Which of these 9 crystals of space group Pm that contain carbon has a formation energy of 0.949 eV/atom, within 0.060 eV/atom? We calculate the formation energy one candidate at a time with PET-MAD-S 1.6 in UPET 0.3.1. Earlier calculations provide the volume per atom for every candidate, listed in the following table.

| candidate | volume per atom (Å³) |
|---|---|
| Ta2NbCN2 | 11.72 |
| NbW2CN2 | 11.24 |
| Ge5C3 | 14.27 |
| Si5C7 | 9.33 |
| HfSiC2 | 12.40 |
| Ga5Tl3C6 | 15.48 |
| Al3Ga5C6 | 12.01 |
| ZrHfCN | 12.36 |
| Si4SnC3 | 13.42 |

We can use what is known for crystals of space group Pm that contain carbon. In earlier results, those with a larger volume per atom mostly had a higher formation energy, so that is how we pick.

For Ta2NbCN2, the first candidate, the formation energy is −0.988 eV/atom.

Below the target, so a larger volume per atom is next: Ge5C3 with 14.27 Å³. Result: 0.569 eV/atom.

A straight line through the last two results puts the target at a volume per atom of about 14.89 Å³. The nearest remaining candidate is Ga5Tl3C6, at 15.48 Å³, and it gives 0.963 eV/atom.

This is the crystal we were after, found after three runs.